Density of ZrPdF6 (R-3) as a function of pressure

The pressure is sought at which the density of ZrPdF6 (R-3) comes to 4.6 g/cm³, within 0.1 g/cm³. The density is calculated with r2SCAN in VASP 6.6.1. Restriction: the setting is limited to 0, 1.5, 3, 4.5 and 6 GPa.

Run 1 (3 GPa): 4.8 g/cm³. The value so far is too high. Since pressure raises the density, the next setting is 1.5 GPa, on the side this indicates. It gives 4.6 g/cm³. That meets the target of 4.6 g/cm³ within the tolerance, so no further run is needed.